Calculations with PBE in VASP were used to locate the biaxial strain in the (10-10) plane at which the band gap of SiC (R3m) came to 1.438 eV, within 0.010 eV. Only the settings 0, +0.8, +1.6 and +2.4 % were available for the calculations.

At 0 %, the initial run resulted in 1.728 eV. With the first result too high at an end of the available range, all remaining candidates lay on a single side. +1.6 % was tried next and gave 1.526 eV. A straight line through the last two runs reached the target at about +2.30 %. The nearest available setting, +2.4 %, gave 1.434 eV. The result was accordingly accepted as matching the target of 1.438 eV, and the search was stopped.